Density of ZnHgSeS (P3m1) as a function of biaxial strain in the (10-10) plane

For ZnHgSeS (P3m1), the biaxial strain in the (10-10) plane is varied until the density is within 0.020 g/cm³ of 6.560 g/cm³. The runs use Stillinger-Weber in LAMMPS 22 Jul 2025. Only the following settings can be computed: -4.5, -3, -1.5 and 0 %.

A first run at 0 % yields 6.518 g/cm³. So far the result is too low. It is known that stretching a crystal usually lowers its density. This points to -1.5 % as the next setting, and it gives 6.626 g/cm³. The results for -1.5 % and 0 % enclose 6.560 g/cm³, yet both fall outside the tolerance, and these two settings are neighbours. The best available result is therefore 6.518 g/cm³, from 0 %. On a straight line between the two, the target is reached at about -0.6 %.